### Matching a required effective electron mass within crystals of three elements

The search covers 13 crystals of three elements, and ends when a candidate with an effective electron mass of 0.392 mₑ, within 0.020 mₑ, is found. Each AK13 calculation is done in VASP 6.6.1. The crystal structures were relaxed beforehand with r2SCAN. Earlier calculations give the following minimum direct gap for the candidates:

\begin{tabular}{lrr}
\hline
candidate & structure & minimum direct gap (eV) \\
\hline
ScAsO4 & Cmmm & 1.865 \\
CaAl2C2 & P-3m1 & 2.486 \\
Ca2ZnO3 & P-3m1 & 4.540 \\
HfIrSb & half-Heusler & 1.278 \\
NbRuAs & half-Heusler & 1.756 \\
CdPbO3 & R-3 & 0.694 \\
CsBe4P3 & P4/mmm & 1.351 \\
SrAl2C2 & P-3m1 & 2.085 \\
CsCd4P3 & P4/mmm & 1.103 \\
Mg3BN3 & P4/mmm & 1.954 \\
Ga3B2P5 & R3m & 1.163 \\
ScSbO4 & Cmmm & 2.591 \\
TiIrSb & half-Heusler & 1.863 \\
\hline
\end{tabular}

Among crystals of three elements, a larger minimum direct gap has mostly gone with a larger effective electron mass in earlier results. The search uses this to pick the next candidate.

The search starts with CaAl2C2, which gives 0.442 mₑ. Since this lies above the target, the next candidate is SrAl2C2, with a smaller minimum direct gap of 2.085 eV. It gives 0.401 mₑ. This crystal is therefore the one that was looked for, and no further candidates need checking.